## Setting the pressure to match a wanted bulk modulus for HgTe (zinc blende)

At what pressure does HgTe (zinc blende) reach a bulk modulus of 66.6 GPa, to within 2.0 GPa? To find out, we run PBEsol calculations in VASP at several settings. Only the following settings are available for runs: 0, 2, 4, 6 and 8 GPa.

To begin, we calculate at 0 GPa. The result is 41.9 GPa. With the first run at the end of the range already too low, every remaining candidate lies on one side. The workflow picks 4 GPa and obtains 61.7 GPa. That moved in the right direction, though not far enough. The next run is at 8 GPa, further on, and gives 80.0 GPa. Drawing a straight line through the last two points puts the target near 5.1 GPa. We run at 6 GPa, the closest setting we can use, and get 71.0 GPa. The closest result is 71.0 GPa, from 6 GPa, but it is still outside the tolerance. The target 66.6 GPa lies between the results for the neighbouring settings 4 GPa and 6 GPa, and a linear estimate places it at about 5.1 GPa.